The task is to find one of 16 crystals that contain tantalum whose bulk modulus is 280 GPa, within 6 GPa. The bulk modulus is obtained from calculations with PBEsol in VASP, made for a single candidate at a time.

For each of the candidates, the volume per atom has been determined in previous calculations. The values are as follows.

| candidate | volume per atom (Å³) |
|---|---|
| ZrTaN2 (P-6m2) | 11.0 |
| TaVGe (P3m1) | 16.0 |
| TaNb (P4/nmm) | 17.6 |
| Hf3TaC4 (Pm-3m) | 11.8 |
| ScTaO4 (P2_1) | 10.8 |
| TiTaN2 (P-3m1) | 10.2 |
| Ta3GaRu2 (P4/mmm) | 15.9 |
| TaW7 (P-4m2) | 16.2 |
| TaFe3 (Cu3Au type) | 11.9 |
| TaInNi2 (Heusler) | 14.2 |
| Zr4TaC5 (I4/mmm) | 12.3 |
| TaNbIn2O8 (P2) | 12.1 |
| TiTaCoRu (Pmmm) | 14.2 |
| HfTa3B8 (P6/mmm) | 9.2 |
| SrTaO3 (cubic perovskite) | 13.0 |
| TaAl5 (P6_322) | 16.0 |

Earlier results for crystals that contain tantalum show that those with a larger volume per atom mostly have a lower bulk modulus. This guides the choice among the candidates. A first calculation, for TaVGe, gives 168 GPa. Being too low, this points towards a smaller volume per atom. The candidate ZrTaN2, with a volume per atom of 11.0 Å³, gives 309 GPa. Since the result exceeds the target, we turn to a larger volume per atom and take Zr4TaC5, with 12.3 Å³, which gives 257 GPa. On a linear estimate from the last two results, the target corresponds to a volume per atom of roughly 11.7 Å³. The closest remaining candidate is Hf3TaC4, at 11.8 Å³, which yields 280 GPa. This is the crystal that was sought, and the search ends here.